# The Debye temperature of crystals that contain cadmium and a search for a set value

There are 10 crystals that contain cadmium to choose from. We want one with a Debye temperature of 215.50 K, give or take 4.00 K. We calculate one candidate at a time with PET-OMat-S+D3(BJ) in UPET 0.3.1. Earlier calculations give the mean nearest-neighbour distance for each candidate. They are listed in the table below.

| candidate | structure | mean nearest-neighbour distance (Å) |
|---|---|---|
| Na2CdSe2 | Ibam | 2.747 |
| Zn3CdO4 | Pmm2 | 2.014 |
| Zn3Cd3Te4S2 | Pm | 2.546 |
| Cd6SeS5 | P-62m | 2.708 |
| CdHg5S6 | P31m | 2.554 |
| Cd3HgTe3Se | Cm | 2.747 |
| ZnCdSe2 | R3m | 2.503 |
| Cd6Te2SeS3 | P31m | 2.599 |
| Cd2HgTe3 | I-4m2 | 2.828 |
| Cd2AsP3 | C2 | 2.350 |

The choice was guided by earlier results for crystals that contain cadmium. In that group, those with a larger mean nearest-neighbour distance mostly have a lower Debye temperature. The search begins with Cd3HgTe3Se. Its Debye temperature is 145.96 K. This is too low. So we pick a crystal with a smaller mean nearest-neighbour distance: ZnCdSe2, with 2.503 Å. It gives 213.53 K. It meets the target within the tolerance. The search needed two runs to find this crystal.